The aim is a volume per atom of 15.005 Å³ for Ta5Si3 (I4/mcm), within 0.030 Å³, by changing the biaxial strain in the (110) plane. Each setting was calculated with PET-OMAD-S, using UPET. Since the calculations can only be done at -3, -2, -1 and 0 %, the question really comes down to which of these settings gets closest.

A first run at -2 % gives 15.217 Å³. The current result is too high, and stretching a crystal usually gives it more volume. Putting those two together, the next setting to try was -3 %. It gave 15.015 Å³. That is within the tolerance, so the search stops here.